We want to find the pressure at which the density of Nb (bcc) reaches 8.932 g/cm³, within 0.020 g/cm³. We answer this with calculations using r2SCAN in GPAW 26.7.0. The runs are limited to 0, 2, 4, 6 and 8 GPa.

The first result, at 0 GPa, is 8.559 g/cm³.

It is known that pressure raises the density. The current value is too low, so the next setting was 4 GPa. This run gave 8.745 g/cm³.

We draw a straight line through the last two results. It meets the target at about 8.0 GPa. So we run at 8 GPa, the closest available setting, and get 8.922 g/cm³.

This is within the tolerance of the target, so the search ends.